Screening crystals of four elements by minimum direct gap

Among 12 crystals of four elements, we look for a minimum direct gap of 0.4 eV with a tolerance of 0.1 eV. The minimum direct gap of each candidate is calculated with r2SCAN in VASP 6.6.1, one at a time.

Before choosing, we collect what is already known. Earlier calculations provide the formation energy for each candidate:

| candidate | formation energy (eV/atom) |
|---|---|
| LaAl2SbO6 (I-42m) | -2.9038 |
| Al2In2BiAs3 (Pm) | -0.3465 |
| La2ScInO6 (Fm-3m) | -3.1231 |
| Hg5PbSe3S3 (Cm) | -0.2426 |
| Y2Sc5GaN8 (C222) | -1.8128 |
| SrHf2PbO6 (P-6m2) | -2.8195 |
| GaAu2BiO4 (P-3m1) | -0.8874 |
| Ba3Ti2SnO9 (Amm2) | -3.1364 |
| YGa2BN4 (P3m1) | -0.5833 |
| ZrHf2GeO8 (Cmmm) | -3.2912 |
| MgZnCdO3 (P2_1/m) | -1.8942 |
| NaInSnO4 (Pmc2_1) | -1.8996 |

Among crystals of four elements, a higher formation energy mostly goes with a smaller minimum direct gap, as earlier results show. We use this to choose among the candidates. Starting with Ba3Ti2SnO9, we obtain 3.2 eV. The result is above the target. The next choice is a crystal with a higher formation energy: Hg5PbSe3S3, at -0.2426 eV/atom. It gives 0.3 eV. This result is within the tolerance, so this is the crystal being sought.